Finding the share of Te replaced by I that gives CrTe (NiAs type) a chosen maximum atomic spin moment

In this part I wanted to find out at which share of Te replaced by I the maximum atomic spin moment of CrTe (NiAs type) reaches 3.428 μB, within 0.009 μB. To answer this I ran calculations with LDA in SIESTA. All structures were taken from an earlier relaxation with PBEsol. The settings available to me were 0, 5.56, 8.33 and 16.67 %, and no others.

My first run, at 0 %, gave 3.301 μB. I began with the extreme setting, but the value it gave was too low. All remaining settings lay on one side of it. With 5.56 % I obtained 3.433 μB. The result is within the tolerance, which ended the search after two runs. Between the runs, the value should pass exactly 3.428 μB at about 5.35 %, according to an interpolation.